Search among crystals of space group Pa-3 for a wanted volume per atom

One candidate at a time, the volume per atom is calculated with revTPSS in VASP until one of 8 crystals of space group Pa-3 gives 17.07 Å³ within 0.30 Å³. The table gives the known mean atomic mass of each candidate.

| candidate | mean atomic mass (u) |
|---|---|
| P2C | 24.65 |
| SnP2 | 60.22 |
| PdTe2 | 120.54 |
| PdS2 | 56.85 |
| SiP2 | 30.01 |
| PdSe2 | 88.12 |
| AuSb2 | 146.83 |
| LiSb2 | 83.49 |

Earlier results for crystals of space group Pa-3 show that a higher mean atomic mass mostly goes with a larger volume per atom. This guides the choice of the next candidate. First run on PdTe2: 23.80 Å³. Since the value is above the target, PdS2 follows, with its lower mean atomic mass of 56.85 u. It gives 17.16 Å³. That matches the target within tolerance. The search ends with this crystal.